Selecting among crystals of space group I4/mmm by phonon-limited resistivity at 300 K

We seek, among 11 crystals of space group I4/mmm, a crystal whose phonon-limited resistivity at 300 K is 17.3 μΩ cm, to within 2.0 μΩ cm. Candidates are calculated one after another with PBEsol in the unnamed plane-wave code.

Earlier calculations give the Fermi velocity of every candidate. These values are collected in the following table.

| candidate | mean Fermi velocity (×10⁵ m/s) |
|---|---|
| Au3Pd | 9.18 |
| V2Ga | 2.68 |
| V2In | 3.45 |
| ZrAu2 | 2.48 |
| AgPt2 | 3.34 |
| Hf2Au | 4.95 |
| TiGa3 | 5.56 |
| HfAu2 | 3.02 |
| V2W | 4.31 |
| V2Al | 2.82 |
| PtRhIr2 | 4.51 |

Among crystals of space group I4/mmm, a higher Fermi velocity has in earlier results mostly gone together with a lower phonon-limited resistivity at 300 K. The search draws on this tendency. For V2Al, the first candidate, the calculation yields 27.8 μΩ cm. Since the value is too high, the next candidate should have a higher Fermi velocity. For V2W (4.31 ×10⁵ m/s), the result is 13.1 μΩ cm. Through the two latest results we draw a straight line, which meets the target near a Fermi velocity of 3.88 ×10⁵ m/s. We take V2In, with 3.45 ×10⁵ m/s, and obtain 16.2 μΩ cm. With this result the target is met within the tolerance. This crystal is the answer, and the search took three runs.